An effective hole mass of 0.433 mₑ, within 0.030 mₑ, is sought among 12 crystals of three elements. Candidates are calculated one after another with LDA in CP2K 2026.2.

The minimum direct gap of every candidate is known from earlier calculations. It is listed in the following table.

<table>
<tr><th>candidate</th><th>minimum direct gap (eV)</th></tr>
<tr><td>Sn2OF2 (C2/m)</td><td>2.3</td></tr>
<tr><td>NaLaTe2 (R-3m)</td><td>1.9</td></tr>
<tr><td>KTlBr2 (P-3m1)</td><td>2.9</td></tr>
<tr><td>Ca2SbI (R-3m)</td><td>1.4</td></tr>
<tr><td>AlBN2 (Pca2_1)</td><td>4.5</td></tr>
<tr><td>Ga4Se3S (Cm)</td><td>0.9</td></tr>
<tr><td>Zn3Se2S (P3m1)</td><td>1.3</td></tr>
<tr><td>Zn5HgSe6 (Pm)</td><td>0.6</td></tr>
<tr><td>InSnBr3 (Pnma)</td><td>1.9</td></tr>
<tr><td>Ga2NCl (Pmn2_1)</td><td>1.8</td></tr>
<tr><td>Ga2InP3 (I-4m2)</td><td>1.1</td></tr>
<tr><td>Mg3Zn2O5 (R-3m)</td><td>2.4</td></tr>
</table>

For crystals of three elements, earlier results link a larger minimum direct gap with a larger effective hole mass in most cases. The choice of the next candidate followed this rule. The first candidate is Zn3Se2S. Its effective hole mass is 0.247 mₑ. The result is below the target. So the next candidate has a larger minimum direct gap: NaLaTe2, at 1.9 eV. It gives 0.670 mₑ. By a linear estimate, the target lies at a minimum direct gap of about 1.6 eV. The nearest candidate left is Ga2NCl (1.8 eV). It gives 0.544 mₑ. This is too high. A crystal with a smaller minimum direct gap is next. This is Ca2SbI, with a minimum direct gap of 1.4 eV. It gives 0.434 mₑ. This is the crystal that was looked for. No further crystals were checked.